The aim is to find the number of layers that brings the ionisation energy of BN (Fmm2) to 5.867 eV, within 0.005 eV. Each run is a rev-vdW-DF2 calculation in VASP. For reference, the available settings are 1, 2, 3 and 4 layers, and no others.

The first run, at 2 layers, gives 5.916 eV. The value is above the target, and a single run cannot tell the direction, so we try 3 layers next. The result is 5.882 eV.

Continuing in the same direction, the next run is at 4 layers, with a result of 5.864 eV. With this, the target of 5.867 eV is reached within the tolerance, and no further runs are needed.